Which of the films with (110) faces that contain boron has the required work function

Given 10 films with (110) faces that contain boron, we look for one whose work function equals 5.010 eV within 0.040 eV, calculating candidates one by one with PBEsol in the unnamed code.

The mean nearest-neighbour distance of each candidate is known from earlier calculations and is listed below.

| candidate | crystal structure | film | mean nearest-neighbour distance (Å) |
|---|---|---|---|
| NdB6(110) | Pm-3m | 5.8 Å | 1.853 |
| RuOsB4(110) | Pmm2 | 9.7 Å | 1.903 |
| HfVB2(110) | Pmn2_1 | 8.2 Å | 2.019 |
| ZnAlIr4B4(110) | C2/m | 11.3 Å | 2.168 |
| Th3B2C3(110) | P2/m | 10.4 Å | 2.012 |
| Fe2CoNiB2(110) | Fmm2 | 3.6 Å | 1.960 |
| EuB6(110) | Pm-3m | 5.8 Å | 1.845 |
| FeCoB(110) | Fmmm | 3.5 Å | 1.958 |
| MoB4(110) | Immm | 10.1 Å | 1.830 |
| AlGa2BN4(110) | – | 8 Å, B at the surface | 1.867 |

Earlier results for films with (110) faces that contain boron show that those with a larger mean nearest-neighbour distance mostly have a smaller work function. This guides the choice of the next candidate.

For MoB4(110), the first candidate, the calculation gives 5.132 eV. The value exceeds the target, so the choice moves to a larger mean nearest-neighbour distance. EuB6(110) (1.845 Å) gives 4.984 eV. The result meets the target of 5.010 eV, so this is the crystal that was looked for.